The question for W2MoSi6 (C222) is at which biaxial strain in the (100) plane its density reaches 8.649 g/cm³, within 0.020 g/cm³. I am answering it with r2SCAN calculations in VASP 6.6.1. My runs are restricted to -1.6, -0.8, 0, +0.8 and +1.6 %.

My first calculation was at +1.6 %. The result is 8.533 g/cm³.

The value so far was too low. Since stretching a crystal usually lowers its density, I moved to 0 %, on the side this points to, and obtained 8.742 g/cm³.

On a linear estimate through the last two runs, the target lies at about +0.71 %. I used +0.8 %, the nearest available, and obtained 8.637 g/cm³.

This is within the tolerance, so I stopped the search after three runs.